This section seeks the biaxial strain in the (001) plane that brings the mean nearest-neighbour distance of HfTi4C2N3 (Imm2) to 2.156 Å within 0.002 Å, using a series of PET-OMat-S calculations in UPET 0.3.1. The set of settings at which calculations were possible is limited to -2, -1, 0, +1 and +2 %.

Calculated at +2 %, the value is 2.165 Å. At this stage the result is too high. It is known that stretching a crystal usually moves its atoms apart, and the search therefore moves to 0 %. This setting gives 2.145 Å. A straight line through the last two results reaches the target at about +1.1 %. The nearest available setting is +1 %, which gives 2.155 Å. This lies within the tolerance around the target of 2.156 Å, and the search ends after three runs.